Which biaxial strain in the (10-10) plane brings the volume per atom of Hf3TiN4 (R-3m) to 11.539 Å³, within 0.020 Å³? PBE calculations in VASP are made at several settings to find out. Runs are available only at 0, +0.8, +1.6 and +2.4 %.

The search starts at 0 %, which gives 11.187 Å³. So far the value was too low. The next setting, +0.8 %, lies on the side indicated by the fact that stretching a crystal usually gives it more volume. Its result was 11.305 Å³. A straight line through the last two runs reaches the target at about +2.39 %. The nearest available setting, +2.4 %, gives 11.547 Å³. The value is close enough to the target, so no further run is needed. The search took three runs.